Tuning Cd6TeSe5 (Cm) to a set band gap through the biaxial strain in the (010) plane

Question: at which biaxial strain in the (010) plane does the band gap of Cd6TeSe5 (Cm) reach 0.74 eV, within 0.01 eV? Calculations with r2SCAN in GPAW answer it. Runs are available only at 0, +0.75, +1.5 and +2.25 %.

Run 1 at 0 % gives 0.82 eV.

First run: extreme setting, value too high. Remaining settings lie on one side. Run at +0.75 % gives 0.74 eV.

This meets the target of 0.74 eV. No further runs.